## Identifying which of the crystals of space group P6_3/mmc meets a set phonon-limited resistivity at 300 K

Calculations with r2SCAN in the unnamed code were run on one candidate at a time to find which of 13 crystals of space group P6_3/mmc had a phonon-limited resistivity at 300 K of 46.98 μΩ cm, within 2.00 μΩ cm.

For each candidate, Drude plasma energy was available from earlier calculations and is shown here.

| candidate | Drude plasma energy (eV) |
|---|---|
| SrPtAs | 4.786 |
| RuB2 | 3.669 |
| OsB2 | 3.754 |
| Rh | 8.262 |
| Ti2In | 3.260 |
| Pd | 5.829 |
| Ag | 9.145 |
| ReB2 | 6.189 |
| Cd | 8.092 |
| Zr2S | 2.735 |
| Cu | 8.911 |
| Au | 8.996 |
| LaZnSi | 3.425 |

In earlier results for crystals of space group P6_3/mmc, a lower phonon-limited resistivity at 300 K was mostly found where the Drude plasma energy was higher. This trend guided the search.

LaZnSi was calculated first and gave 54.59 μΩ cm. Being too high, the value called for a crystal with a higher Drude plasma energy. OsB2, at 3.754 eV, was chosen and gave 47.80 μΩ cm. This crystal was within the tolerance of the target, and the search ended after two runs.